To find a crystal with a Young's modulus of 225.48 GPa within 6.00 GPa among 10 crystals of space group P6/mmm, candidates are calculated one after another with SevenNet-l3i5 in SevenNet. The table below lists the volume per atom of every candidate, taken from earlier calculations.

```
candidate  volume per atom (Å³)
MoO3                     15.539
Ni3CuSn2                 16.497
MgGa6Co6                 13.309
TiB2                      8.583
LaFe3Si2                 14.698
YCo3NiB                  12.383
LaRu3Pb2                 21.512
ZrRu3B2                  12.811
WO3                      15.700
MgFeB4                    8.138
```

For crystals of space group P6/mmm, earlier results link a larger volume per atom with a lower Young's modulus in most cases, which indicates where to look next.

The first candidate is Ni3CuSn2, with a Young's modulus of 96.64 GPa. A value that is too low calls for a smaller volume per atom, so ZrRu3B2, whose volume per atom is 12.811 Å³, is calculated next, giving 227.63 GPa. This is the crystal that matches 225.48 GPa, found after two runs.